The target is a density of 7.489 g/cm³ for AlN (rock salt), with a tolerance of 0.200 g/cm³. We vary the share of Al replaced by Ga and compute each setting with PBEsol in Quantum ESPRESSO 7.5. We restrict the calculations to the settings 0, 25, 50, 75 and 100 %, since the setup admits no others.

The first run, at 25 %, gives 4.988 g/cm³. Too low. A single run gives no direction, so we add a run at 50 %, which yields 5.828 g/cm³. The last two runs define a line that meets the target at roughly 99 %. We take the nearest setting, 100 %, and get 7.397 g/cm³. The result meets the target of 7.489 g/cm³ within the tolerance, so the search stops here.